## Finding a target electron affinity among sheets that contain oxygen

Goal: pick, from 11 sheets that contain oxygen, a crystal with an electron affinity of 5.33 eV within 0.10 eV. The electron affinity comes from LDA runs in Quantum ESPRESSO, one candidate at a time. The structures are relaxed with rev-vdW-DF2 first and then used as they are.

The following table gives the band gap of the candidates, taken from earlier calculations.

```
candidate          form  band gap (eV)
CrBrO          2 layers           0.18
PbHClO     single layer           3.26
GeSnO2     single layer           1.70
SnPbO2         4 layers           0.86
PdSeO3     single layer           1.02
SnO            3 layers           0.67
MoO3       single layer           1.62
GePbO2         2 layers           1.90
ZnPtO2     single layer           0.62
WBr2O2     single layer           0.57
PbO        single layer           2.57
```

For sheets that contain oxygen, earlier results link a larger band gap to a smaller electron affinity in most cases, and the search follows this trend. First, GePbO2 yields 2.88 eV. To raise the value, we pick a crystal with a smaller band gap, WBr2O2 at 0.57 eV. It gives 6.42 eV. The straight line through the two latest results hits the target near a band gap of 0.98 eV. PdSeO3, at 1.02 eV, is the nearest remaining choice and returns 4.44 eV. A linear estimate places the target at about 0.82 eV in band gap, so we run SnPbO2, whose band gap of 0.86 eV is nearest. The result is 4.14 eV. The value for SnPbO2 goes the wrong way despite its band gap. The rule of thumb has limits, and the search carries on. To raise the value, we pick a crystal with a smaller band gap, ZnPtO2 at 0.62 eV. It gives 5.32 eV. This crystal meets the target of 5.33 eV, so the search ends after five runs.